Calculations with mBJ in VASP locate the biaxial strain in the (001) plane that brings the band gap of Ta3NbN4O4 (Cm) to 2.81 eV, within 0.01 eV. All structures are those obtained by prior relaxation with r2SCAN. The computed data cover only the settings 0, +1, +2 and +3 %.

The first run, at 0 %, gives 2.88 eV. With the first run at the end of the range already too high, the remaining candidates lie on one side. Of these, +2 % comes next and gives 2.81 eV. As this lies within the tolerance, no further runs are needed. The search took two runs.